Among 12 crystals that contain gold, one with a minimum direct gap of 0.843 eV is sought. The tolerance is 0.060 eV. Candidates are calculated one after the other with r2SCAN in VASP 6.6.1. The crystal structures were relaxed beforehand with PBE.

Each candidate's mean atomic mass is given in the following table.

| candidate | mean atomic mass (u) |
|---|---|
| LiAuS2 (C2/c) | 67.0 |
| Cs2Au2IBr5 (Fmm2) | 118.6 |
| NaAuO2 (C2/m) | 63.0 |
| Au2AsPO8 (C2) | 52.3 |
| Au4SeS (Amm2) | 149.8 |
| Rb4AuRhC4 (P-3m1) | 69.0 |
| LiAuO2 (C2/c) | 59.0 |
| Rb3K3Au2O2 (P-4m2) | 80.0 |
| Cs5AuSb2 (R-3m) | 138.1 |
| Cs2Au2Br5Cl (Fmm2) | 109.5 |
| AgAu3S2 (C2/m) | 127.1 |
| Na5Au3O4 (I4/mmm) | 64.2 |

Earlier results for crystals that contain gold show a trend. Those with a higher mean atomic mass mostly have a smaller minimum direct gap. This guides the choice. The rule applies only to crystals that contain gold. Rb3K3Au2O2 is calculated first. Its minimum direct gap is 0.399 eV. That is too low. The next candidate has a lower mean atomic mass. It is LiAuO2, with a mean atomic mass of 59.0 u. It gives 1.657 eV. A linear estimate from the last two results points to a mean atomic mass near 72.6 u. The closest candidate left is Rb4AuRhC4, with 69.0 u. Its result is 0.686 eV. Drawn straight through the last two results, the line meets the target near 67.4 u in mean atomic mass. LiAuS2 comes nearest of the rest, at 67.0 u. The value is 0.821 eV. It matches the target of 0.843 eV. The search stops after four runs.